The density of NaLaZr2O6 (Pmma) was calculated with Quantum ESPRESSO at the PBE level for several values of the biaxial strain in the (010) plane, until a value of 5.24 g/cm³ was reached within 0.01 g/cm³. Runs can be performed only at the settings 0, +1.2, +2.4 and +3.6 %, and no intermediate values are accessible.

The first calculation, performed at +2.4 %, yielded 5.15 g/cm³.

The value obtained so far was too low. Since stretching a crystal usually lowers its density, the search moved to +1.2 %, which gave 5.24 g/cm³. This result agrees with the target within the tolerance, so that no further runs were required.